Screening crystals of space group P3m1 that contain tellurium for their density

The task here is to find, among 13 crystals of space group P3m1 that contain tellurium, a crystal whose density is 7.545 g/cm³ within 0.070 g/cm³. Each candidate is calculated in turn with LDA in CP2K 2026.2.

For every candidate we already know the mean atomic mass, as given in the following table.

```
candidate    mean atomic mass (u)
Ga8Te3Se3S2                  77.6
AlInTeSe                     87.1
Cd2TeS                       96.1
In4TeSe2S                    97.1
ScGaTe3                      99.5
AgInTe2                     119.5
MgZnTe2                      86.2
In2TeSe                     109.1
Sb2TeSe                     112.5
BiSbTe2                     146.5
Cd2HgTe3                    134.7
ScAlTe3                      90.9
ScInTe3                     108.5
```

Earlier results for crystals of space group P3m1 that contain tellurium show that those with a higher mean atomic mass mostly have a higher density. We use this to guide the choice among the candidates. The search opens with MgZnTe2, which gives 4.768 g/cm³. The result lies below the target, and we therefore turn to a crystal with a higher mean atomic mass: BiSbTe2, whose mean atomic mass is 146.5 u. It gives 7.579 g/cm³. This crystal therefore meets the target of 7.545 g/cm³ within the tolerance, and the search ends after two runs.